Screening crystals of space group R3m for their maximum zone-centre phonon frequency without LO shift

Using SevenNet-l3i5 in SevenNet 0.13.0, we calculate the maximum zone-centre phonon frequency without LO shift of 11 crystals of space group R3m one by one until a value of 302.0 cm⁻¹, within 20.0 cm⁻¹, is found.

We begin from the bulk modulus of the candidates, taken from earlier calculations and given in the table that follows.

```
candidate	bulk modulus (GPa)
Mg3GaInO6	127.6
Zr2VMo2N5	316.5
AlBSbAs	66.9
CoNiPt2Si8	156.1
ZrHf4CN4	259.4
Al5SbAs3P	61.9
CaZrNi2Sb2	85.7
Zr5AlSiC3	144.4
NbSi7C8	197.1
ZrTaSiC	173.3
Si3GeSn2C4	142.0
```

For crystals of space group R3m, earlier results indicate that the maximum zone-centre phonon frequency without LO shift is mostly higher where the bulk modulus is higher. The choice of candidates follows this trend. For CaZrNi2Sb2, the first candidate, the calculation yields 221.6 cm⁻¹. Too low. Following the rule of thumb, we move to a higher bulk modulus and calculate Si3GeSn2C4 (142.0 GPa), which gives 927.7 cm⁻¹. This is too high, so the next candidate should have a lower bulk modulus. We take Mg3GaInO6, with a bulk modulus of 127.6 GPa, and obtain 638.0 cm⁻¹. The outcome of this search is negative. Judging from the values already obtained and from the rule that guided the choice of candidates, the crystal sought would have a bulk modulus somewhere between 85.7 GPa and 127.6 GPa. Among the candidates not yet tried, there is none in this range. The closest value we obtained was 221.6 cm⁻¹, for CaZrNi2Sb2.